We searched 14 crystals of the Cu3Au type for one with a transverse speed of sound of 1.917 km/s, within 0.100 km/s, computing the transverse speed of sound of each candidate in turn with PET-OMAD-S in UPET.

From earlier calculations, the candidates have the following values of volume per atom.

```
candidate  volume per atom (Å³)
PdRu3                    13.598
IrRu3                    13.521
CaPb3                    28.746
NaGe3                    18.748
AgAu3                    16.846
Pd3Pt                    14.610
TiRh3                    13.685
LaPb3                    29.504
AgIr3                    14.612
AuPd3                    15.122
SrBi3                    30.915
ZrPt3                    15.936
Pd3Rh                    14.269
LiAl3                    15.992
```

Among crystals of the Cu3Au type, a larger volume per atom has mostly gone with a lower transverse speed of sound in earlier results, and this guides which candidate to try. A first calculation for LaPb3 yields a transverse speed of sound of 0.902 km/s. The value is below the target, and the next candidate therefore has a smaller volume per atom. For NaGe3, with 18.748 Å³, the result is 1.927 km/s. This lies within the tolerance around the target of 1.917 km/s, so this crystal is the one sought, found after two runs.